**On the pressure required for a given lattice parameter a in NiCu4Ag2 (I4mm)**

This page records a search for the pressure that brings the lattice parameter a of NiCu4Ag2 (I4mm) to 2.747 Å (tolerance 0.004 Å), using PET-OMat-S as implemented in UPET. Runs can be carried out at 0, 4, 8, 12 and 16 GPa and at no other settings.

A first calculation at 0 GPa gives a value of 2.838 Å. The result up to this point is too high. Given that pressure usually shortens the lattice parameters, the setting 8 GPa is taken next, and it gives 2.786 Å.

The last step went in the right direction but not far enough, so the next run is at 12 GPa, which gives 2.765 Å. The last two runs, joined by a straight line, point to approximately 15.4 GPa. At 16 GPa, the closest available setting, the value is 2.749 Å. The tolerance is satisfied with this run, which concludes the search after four runs.